It is to be determined at which share of Cl replaced by Br the refractive index of Mg4AsCl5 (P-62m) reaches 1.95, within 0.01. This is answered by calculations with PBEsol in VASP. Runs are restricted to the settings 0, 20, 60, 80 and 100 %.

At 80 %, a value of 1.99 is obtained in the first run. Because a single run gives no indication of how the setting should be changed to lower the value, a second run is performed at 20 %. The result is 1.91.

A straight line through the last two runs reaches the target at about 50 %. The nearest available setting, 60 %, is used next and gives 1.98. The search ends without a match. Between 20 % and 60 %, which are neighbours among the available settings, the target of 1.95 is crossed, yet both results fall outside the tolerance. 60 % comes closest, giving 1.98. Linear interpolation places the target at about 43 %.